Step by step: matching a target density of states near the Fermi level among crystals that contain titanium

Our goal is a crystal with a density of states near the Fermi level of 0.86 states/eV per atom, within 0.03 states/eV per atom, chosen from 14 crystals that contain titanium. The calculations use LDA in SIESTA, and we run them for one candidate at a time.

The table below lists the mean nearest-neighbour distance of each candidate, known from earlier calculations.

```
candidate          mean nearest-neighbour distance (Å)
ZrTiN2 (R3m)                                     1.997
TiInNi2 (Heusler)                                2.592
Ba2TiRuO6 (Pmm2)                                 2.125
TiTaSi2 (Cmmm)                                   2.543
TiTaSi4 (Amm2)                                   2.487
TiAlCu2 (P4mm)                                   2.499
Ti2O3 (R-3c)                                     1.979
TiCu (P4/mmm)                                    2.638
TiNbSeS3 (P3m1)                                  2.449
TiGe (P6_3/mmc)                                  2.487
ZrTi3Si4 (Pm)                                    2.483
TiNb4Ru5 (P4/mmm)                                2.681
TiAl3 (I4/mmm)                                   2.673
Ti3NbSi4 (Pmmm)                                  2.570
```

Among crystals that contain titanium, a larger mean nearest-neighbour distance mostly goes together with a higher density of states near the Fermi level, as earlier results show. This gives us a useful hint for choosing the next candidate. The first candidate is TiAlCu2. Its density of states near the Fermi level comes out as 0.63 states/eV per atom. Too low, so next comes TiNb4Ru5 with a larger mean nearest-neighbour distance of 2.681 Å, giving 1.01 states/eV per atom. The last two results define a straight line, and that line meets the target at a mean nearest-neighbour distance of about 2.609 Å. Of the remaining candidates, TiInNi2, with 2.592 Å, is the best match. It gives 0.84 states/eV per atom. We can stop here: this crystal meets the target of 0.86 states/eV per atom.